## Adjusting the pressure to obtain a chosen lattice parameter c for Ta2InBiSe8 (P2)

At which pressure does the lattice parameter c of Ta2InBiSe8 (P2) come to 6.404 Å, within 0.004 Å? This is determined here by calculations with MACE-MPA-0+D3(BJ), carried out in MACE. Runs can be performed at 0, 0.5, 1, 1.5 and 2 GPa, and at no settings in between.

The first run, at 0 GPa, gives 6.426 Å. At this point the result is too high. It is known that pressure usually shortens the lattice parameters. This points the search toward 0.5 GPa, where the value is 6.407 Å. The value is close enough to the target, and the search ends after two runs.